This search asks which biaxial strain in the (001) plane gives TiHClO (Pmm2) a volume per atom of 12.29 Å³, to within 0.03 Å³. Each step is a PBEsol calculation in VASP. We can compute the crystal only at -1.6, -0.8, 0, +0.8 and +1.6 %.

At −1.6 %, the calculation returns 11.73 Å³. The value so far is too low. Since stretching a crystal usually gives it more volume, the next run moves to −0.8 %, which gives 11.88 Å³. Drawing a straight line through the two latest points puts the target near +1.39 %. At +1.6 %, the nearest setting we can use, the value is 12.28 Å³. That is within the tolerance, so the search stops here.